Exercise: searching films with (10-10) faces that contain copper for a wanted work function

The task is to find, among 11 films with (10-10) faces that contain copper, a crystal whose work function is 4.9 eV. A deviation of 0.1 eV is allowed. The calculations use PBEsol in VASP 6.6.1, one crystal after another. From earlier calculations, each candidate has a known mean nearest-neighbour distance. The table gives them.

```json
[
  {"candidate": "Al2Cu(10-10)", "crystal structure": "P-3m1", "film": "7.4 Å", "mean nearest-neighbour distance (Å)": 2.46},
  {"candidate": "InCuO2(10-10)", "crystal structure": "R-3m", "film": "4.8 Å", "mean nearest-neighbour distance (Å)": 1.87},
  {"candidate": "Mg2Zn3CuO6(10-10)", "crystal structure": "–", "film": "10 Å, Cu at the surface", "mean nearest-neighbour distance (Å)": 1.98},
  {"candidate": "NiCuSb2(10-10)", "crystal structure": "P-3m1", "film": "14.0 Å", "mean nearest-neighbour distance (Å)": 2.53},
  {"candidate": "AlCu(10-10)", "crystal structure": "R-3m", "film": "4.8 Å", "mean nearest-neighbour distance (Å)": 2.46},
  {"candidate": "CoCu(10-10)", "crystal structure": "P-3m1", "film": "6.5 Å", "mean nearest-neighbour distance (Å)": 2.41},
  {"candidate": "CuBi(10-10)", "crystal structure": "NiAs type", "film": "11.3 Å", "mean nearest-neighbour distance (Å)": 2.63},
  {"candidate": "Al9Cu7Ag2(10-10)", "crystal structure": "–", "film": "7 Å, Ag at the surface", "mean nearest-neighbour distance (Å)": 2.50},
  {"candidate": "CuAuSb2(10-10)", "crystal structure": "P-3m1", "film": "11.1 Å", "mean nearest-neighbour distance (Å)": 2.64},
  {"candidate": "NiCu(10-10)", "crystal structure": "R-3m", "film": "3.6 Å", "mean nearest-neighbour distance (Å)": 2.38},
  {"candidate": "CoCuSn2(10-10)", "crystal structure": "P-3m1", "film": "13.8 Å", "mean nearest-neighbour distance (Å)": 2.51}
]
```

Among films with (10-10) faces that contain copper, a larger mean nearest-neighbour distance mostly goes with a smaller work function. This is known from earlier results, and it guides our choice. For AlCu(10-10), the first candidate, we get 4.5 eV. Too low. We move to a smaller mean nearest-neighbour distance and choose NiCu(10-10) (2.38 Å). This gives 4.9 eV. This crystal meets the target of 4.9 eV. We stop after two runs.